The 8 crystals of two elements are searched for an elastic constant C44 of 47.3 GPa, within 3.0 GPa, by calculating one candidate at a time with vdW-DF3-opt2 in Quantum ESPRESSO. Earlier calculations provide the mean nearest-neighbour distance of every candidate, listed below.

```
candidate,structure,mean nearest-neighbour distance (Å)
Zr3C2,P-3m1,2.2793
HgSe,zinc blende,2.6883
Si5Sn,I-4m2,2.4154
CdSe,zinc blende,2.6611
CuO,rock salt,2.1027
ZrN,rock salt,2.2878
MgB2,P6/mmm,2.0106
ZnO,rock salt,2.1463
```

For crystals of two elements, earlier results link a larger mean nearest-neighbour distance mostly to a lower elastic constant C44. The search uses this to choose candidates.

The first candidate is Zr3C2, with an elastic constant C44 of 29.9 GPa.

This is too low, so a crystal with a smaller mean nearest-neighbour distance comes next: CuO, with 2.1027 Å. It gives 47.6 GPa.

This crystal meets the target 47.3 GPa within the tolerance and ends the search after two runs.